Finding the pressure at which ScAlGa2N4 (P3m1) attains a target mean nearest-neighbour distance

To find the pressure that gives ScAlGa2N4 (P3m1) a mean nearest-neighbour distance of 1.9181 Å within 0.0020 Å, I ran a series of PET-OMAD-S calculations with UPET. Only a fixed set of settings could be run, namely 0, 4, 8 and 16 GPa.

My first calculation was made at 16 GPa and gave 1.8962 Å.

The last result was too low, and because pressure usually brings the atoms closer together, the following run used 8 GPa. It returned 1.9191 Å. The result meets the target of 1.9181 Å within the tolerance, which ended the search after two runs.